The question was which of 13 crystals that contain zinc had a mean nearest-neighbour distance of 2.53 Å, within 0.03 Å. I calculated the mean nearest-neighbour distance for one candidate at a time with PBE in VASP 6.6.1. The table below gives the known mean atomic mass of each candidate.

| candidate | structure | mean atomic mass (u) |
|---|---|---|
| ZnNiW6 | Pm-3 | 153.4 |
| Li2Zn2AgAu | P-6m2 | 74.9 |
| ZnCd3Se2S2 | Fmm2 | 78.1 |
| CaZnCd2O4 | Cm | 49.3 |
| ZnIr2B2 | I4/mmm | 94.3 |
| Li2ZnSiGeO6 | P2 | 25.1 |
| Zn4As2S | P4/mmm | 63.3 |
| Mg2ZnCdSn4O12 | Pm | 44.7 |
| Zn4SiSnO8 | F-43m | 38.3 |
| Zn2CdHgO4 | P3m1 | 63.5 |
| ZnSnP2 | I-42d | 61.5 |
| ZnPb2O3 | Immm | 88.0 |
| ZnCdCuO3 | Imm2 | 48.2 |

I relied on a trend seen in earlier results for crystals that contain zinc: a higher mean atomic mass mostly came with a larger mean nearest-neighbour distance.

The first candidate was Mg2ZnCdSn4O12, and its mean nearest-neighbour distance came out as 2.07 Å. The result fell short, so the next pick was ZnPb2O3, which has a higher mean atomic mass (88.0 u). That gave 2.22 Å. Too low, so I moved to a higher mean atomic mass and tried ZnNiW6, whose mean atomic mass is 153.4 u. The result was 2.55 Å. Since that was close enough to 2.53 Å, this crystal was the one sought.